**A target change in volume per atom among point defects in crystals that contain titanium**

We have 9 point defects in crystals that contain titanium and want the one whose change in volume per atom is 0.882 %, give or take 0.200 %. Using rVV10 in the unnamed code, we compute the change in volume per atom candidate by candidate. For reference, these are the distances to the site's neighbours of the candidates from earlier calculations.

\begin{tabular}{lrrr}
\hline
candidate & crystal structure & defect & mean distance to neighbours (Å) \\
\hline
TiSnSe4 & P3m1 & Cr-doped, cell of 24 atoms & 2.5534 \\
TiMo3Te2Se6 & Imm2 & P-doped, cell of 24 atoms & 2.3952 \\
TiSe2 & CdI2 type & Te-doped, cell of 27 atoms & 2.7657 \\
Zr3TiSe3S5 & P3m1 & 6.67\% Cl & 2.7311 \\
TiTe2 & CdI2 type & Bi-doped, cell of 27 atoms & 3.0592 \\
Ti3WTe8 & P-6m2 & As-doped, cell of 48 atoms & 2.5849 \\
Ti4Te3Se3S2 & P3m1 & 25\% Sb & 2.7942 \\
TiSe5 & Cmcm & 3.33\% Te & 2.7589 \\
TiMo3S8 & P-6m2 & W-doped, cell of 48 atoms & 2.4404 \\
\hline
\end{tabular}

Among point defects in crystals that contain titanium, a larger distance to the site's neighbours mostly goes with a larger change in volume per atom, according to earlier results. That helps us pick the next candidate. We begin with Zr3TiSe3S5 with 6.67% Cl, which gives 0.641 %. That is too low, so next we take a crystal with a larger distance to the site's neighbours: TiSe5 with 3.33% Te, whose distance to the site's neighbours is 2.7589 Å. It gives 0.943 %. This is the crystal we were looking for, found after two runs.